A prescribed change in volume per atom for Cu3Ag3Sn2 (R3m) and the pressure required to reach it

The pressure at which the change in volume per atom of Cu3Ag3Sn2 (R3m) attains -1.53 %, to within 0.20 %, is to be determined. For this purpose, calculations are carried out with PET-OMat-S using UPET. The settings open to calculation are restricted to 1.5, 3, 4.5 and 6 GPa.

The starting point is 3 GPa, for which -3.02 % is found.

Because the value is too low and the direction of the required change is not yet known, a second calculation is performed at 6 GPa. The result is -5.58 %.

A linear estimate from the last two runs places the target at about 1.3 GPa. The run is therefore made at 1.5 GPa, the nearest available setting, and yields -1.58 %.

The tolerance is thereby met, and no further runs are needed.